This section asks which biaxial strain in the (0001) plane gives NbN (WC type) a maximum zone-centre phonon frequency without LO shift of 536.4 cm⁻¹, within 2.0 cm⁻¹. Each run is a PBEsol calculation in VASP 6.6.1. Runs are only possible at the following settings: -1, 0, +1 and +2 %.

The first run, at 0 %, gives 547.9 cm⁻¹. Since the result is too high and the direction is not yet known, a second run at +1 % is needed. It yields 536.2 cm⁻¹. That is within the tolerance, so the search stops here.